Calculations in Quantum ESPRESSO 7.5 with PBE are used here. They should find the biaxial strain in the (0001) plane at which CdAs2O6 (P-31m) reaches a band gap of 1.943 eV, within 0.030 eV. Before these calculations, the crystal structures had been relaxed with another method, PBEsol. Only a limited set of settings is available. It consists of -1.5, -0.75, 0, +0.75 and +1.5 %.

First try: 0 %. This gives 2.221 eV.

Too high, then. With one run, the direction is not yet clear. We try +1.5 % next and get 1.933 eV.

The result matches 1.943 eV within the tolerance. We stop here.

Exactly 1.943 eV lies at about +1.448 %, interpolated between runs.